Which of 12 films with (110) faces that contain copper has a work function of 4.54 eV, to within 0.04 eV? I answer it with PBEsol in VASP, one candidate after another.

The table below lists the mean nearest-neighbour distance of each candidate from earlier calculations.

```json
[
  {"candidate": "Cu(110)", "crystal structure": "fcc", "film": "11.3 Å", "mean nearest-neighbour distance (Å)": 2.4720},
  {"candidate": "TiCuRuW(110)", "crystal structure": "P4mm", "film": "4.4 Å", "mean nearest-neighbour distance (Å)": 2.5514},
  {"candidate": "LiGaCuPTe(110)", "crystal structure": "–", "film": "10 Å, Cu at the surface", "mean nearest-neighbour distance (Å)": 2.4413},
  {"candidate": "MgCuSb(110)", "crystal structure": "half-Heusler", "film": "6.5 Å", "mean nearest-neighbour distance (Å)": 2.6016},
  {"candidate": "Zn3Ni2Cu(110)", "crystal structure": "P4/mmm", "film": "5.7 Å", "mean nearest-neighbour distance (Å)": 2.4456},
  {"candidate": "TiCoCu2(110)", "crystal structure": "P4mm", "film": "6.4 Å", "mean nearest-neighbour distance (Å)": 2.3913},
  {"candidate": "FeCu(110)", "crystal structure": "P4/mmm", "film": "8.7 Å", "mean nearest-neighbour distance (Å)": 2.4385},
  {"candidate": "Al2CuRu(110)", "crystal structure": "P4/mmm", "film": "6.4 Å", "mean nearest-neighbour distance (Å)": 2.5479},
  {"candidate": "NiCu(110)", "crystal structure": "P4/nmm", "film": "5.3 Å", "mean nearest-neighbour distance (Å)": 2.4295},
  {"candidate": "Zr4CuAuPt2(110)", "crystal structure": "–", "film": "9 Å, Au at the surface", "mean nearest-neighbour distance (Å)": 2.7642},
  {"candidate": "MgCu(110)", "crystal structure": "P4mm", "film": "6.6 Å", "mean nearest-neighbour distance (Å)": 2.5595},
  {"candidate": "AlCu(110)", "crystal structure": "P4/mmm", "film": "14.0 Å", "mean nearest-neighbour distance (Å)": 2.5574}
]
```

The choice follows a trend from earlier results for films with (110) faces that contain copper: a larger mean nearest-neighbour distance mostly comes with a smaller work function.

My first calculation is for Zr4CuAuPt2(110) and gives 3.85 eV.

The value is too low. Next is MgCu(110), with a smaller mean nearest-neighbour distance of 2.5595 Å, and it gives 3.95 eV.

The result falls short, so a crystal with a smaller mean nearest-neighbour distance comes next. For TiCoCu2(110) (2.3913 Å) I get 4.71 eV.

A straight line through the last two results puts the target at a mean nearest-neighbour distance of about 2.4289 Å. Of the crystals left, NiCu(110) comes nearest (2.4295 Å), and it gives 4.91 eV.

The value for NiCu(110) moves away from the target, which shows that the mean nearest-neighbour distance is not the whole story. Since the result lies above the target, I pick Al2CuRu(110), whose mean nearest-neighbour distance is larger at 2.5479 Å. It gives 4.80 eV.

The value is too high. Next is AlCu(110), with a larger mean nearest-neighbour distance of 2.5574 Å, and it gives 4.52 eV.

It falls within the tolerance, so this crystal is the one, found after six runs.